Task: among 9 crystals of space group Fdd2, find one with a density of 9.9 g/cm³ ± 0.2 g/cm³. Each candidate is calculated separately with PBE in CP2K 2026.2.

For all candidates, the mean atomic mass is known in advance:

```
candidate,mean atomic mass (u)
Sr3P4,55.25
ZrSiGe,63.98
TiAlSi,34.31
TaSiGe,93.89
TiSiGe,49.53
TaNb2P3,76.61
WSb2,142.45
TiWSn4,117.76
HfSiGe,93.07
```

In earlier results for crystals of space group Fdd2, mean atomic masses and densities mostly rise together: a higher mean atomic mass, a higher density. The selection follows this trend.

ZrSiGe comes first and gives 6.0 g/cm³. Below the target. Next is TiWSn4, whose mean atomic mass is higher at 117.76 u, with a result of 8.9 g/cm³. A straight line through the last two results puts the target at a mean atomic mass of about 136.30 u. Nearest among the rest is WSb2 (142.45 u), which gives 9.8 g/cm³. It meets the target 9.9 g/cm³, and the search ends with this crystal.